Calculations with LDA, carried out in VASP 6.6.1, were used to determine the biaxial strain in the (001) plane at which the minimum optical phonon frequency of NaAgSe (P4/nmm) equals 49.01 cm⁻¹ within 0.50 cm⁻¹. Results exist for the settings -1.5, -0.75, 0, +0.75 and +1.5 % only. Intermediate settings were not computed.

The search begins at +1.5 %, where the result is 59.57 cm⁻¹. A value that is too high at the outermost setting leaves only one direction open. This was the outcome of the first run, and the search continued with +0.75 %, which gave 57.37 cm⁻¹. From the last two points, a linear estimate puts the target at roughly -2.10 %. The nearest setting is -1.5 %, where the result is 49.32 cm⁻¹. With 49.32 cm⁻¹ at -1.5 %, the target of 49.01 cm⁻¹ is met. In total, three runs were required.